## Searching crystals of space group R-3 that contain oxygen for a wanted value of longitudinal speed of sound

Using SevenNet-l3i5 in SevenNet, we calculated the longitudinal speed of sound of one candidate at a time, looking among 10 crystals of space group R-3 that contain oxygen for a value of 5.667 km/s within 0.090 km/s. The mean nearest-neighbour distance of each candidate was already known from earlier calculations and is listed below.

| candidate | mean nearest-neighbour distance (Å) |
|---|---|
| ScInO3 | 2.098 |
| La2TiPbO6 | 2.126 |
| CaSc2SnO6 | 2.099 |
| Na2TaSbO6 | 2.072 |
| La2ZrPbO6 | 2.224 |
| ZnIn2SiO6 | 1.912 |
| La2YAlO6 | 2.068 |
| La2HfPbO6 | 2.202 |
| TaNbAg2O6 | 2.099 |
| Sc2SnPbO6 | 2.115 |

Earlier data on crystals of space group R-3 that contain oxygen showed a larger mean nearest-neighbour distance mostly paired with a lower longitudinal speed of sound. The next candidate was chosen with this in mind. For the first candidate, La2TiPbO6, the calculation gave 4.474 km/s. Since the value was below the target, the search moved to a smaller mean nearest-neighbour distance with La2YAlO6, at 2.068 Å, which gave 5.898 km/s. A straight line through the last two results put the target at a mean nearest-neighbour distance of about 2.077 Å. Of the remaining candidates, Na2TaSbO6 came nearest, at 2.072 Å, and gave 6.270 km/s. The calculation for Na2TaSbO6 moved the result away from the target. The rule of thumb had not held here, so mean nearest-neighbour distance could not be the whole story, and we went on. Since the last result was too high, a candidate with a larger mean nearest-neighbour distance was taken. For Sc2SnPbO6 (2.115 Å), 5.651 km/s was obtained. This crystal fell within the tolerance, so the search was complete after four runs.